### Which of the crystals of space group R-3m that contain silicon has the wanted density

Question: which of 8 crystals of space group R-3m that contain silicon has a density of 2.365 g/cm³, within 0.200 g/cm³? We calculate the density with WC in GPAW, one candidate at a time.

Each candidate with its mean atomic mass, which we already have:

```
candidate,mean atomic mass (u)
MgSi2,27
Fe6SiPb,71
InFe6Si,60
MgAl3Si8,27
BaSiF6,35
Mg3AlSi8,27
AlSi2,28
Fe6SiSn,60
```

Earlier results for crystals of space group R-3m that contain silicon show that those with a higher mean atomic mass mostly have a higher density. That guides the choice here.

1. The first run, for InFe6Si, gives 8.306 g/cm³.
2. Too high, so we go to a lower mean atomic mass: MgSi2 (27 u), which gives 2.334 g/cm³.

This is the crystal that was sought, with a value matching 2.365 g/cm³.